### Control of the biaxial strain in the (110) plane to set the volume per atom of Mg2CdHg2Te5 (I-4m2)

The target is a volume per atom of 32.35 Å³ ± 0.06 Å³ for Mg2CdHg2Te5 (I-4m2). The biaxial strain in the (110) plane is varied and each setting is evaluated with LDA in VASP 6.6.1. Calculations are available only at the following settings: -3, -1.5, 0, +1.5 and +3 %.

At +3 %, the initial calculation yields 33.59 Å³.

It is known that stretching a crystal usually gives it more volume. As the value so far is too high, the search moves to +1.5 %, which gives 33.36 Å³.

The change was in the right direction but insufficient. Continuing to -1.5 % gives 32.73 Å³.

The linear estimate is -3.3 %. The nearest setting, -3 %, is calculated next and gives 32.36 Å³.

This meets the target of 32.35 Å³ within tolerance, and the search stops.